Which of 11 crystals of two elements has a density of states near the Fermi level of 0.688 states/eV per atom, within 0.020 states/eV per atom? The density of states near the Fermi level is calculated with PBE in GPAW for one candidate at a time. Before these calculations, all structures were relaxed with PBE+D3(BJ). Each candidate's mean atomic mass is known in advance and appears in the following table.

| candidate | mean atomic mass (u) |
|---|---|
| PtPb2 (P-3m1) | 203.2 |
| MoN (I4/mmm) | 55.0 |
| HgS (NiAs type) | 116.3 |
| TaS2 (R3m) | 81.7 |
| FeTe (P4/nmm) | 91.7 |
| TaS2 (P6_3/mmc) | 81.7 |
| HgS (rock salt) | 116.3 |
| PtAs2 (P-3m1) | 115.0 |
| PtSn2 (P-3m1) | 144.2 |
| NbS2 (R3m) | 52.3 |
| PtSe2 (CdI2 type) | 117.7 |

Within crystals of two elements, earlier results link a higher mean atomic mass to a smaller value of density of states near the Fermi level in most cases. The candidates are chosen accordingly. Starting with PtSn2, the density of states near the Fermi level is found to be 0.454 states/eV per atom. Because the result is too low, FeTe is calculated next. Its mean atomic mass of 91.7 u is lower, and it yields 0.686 states/eV per atom. With this result the search for a crystal matching 0.688 states/eV per atom is complete.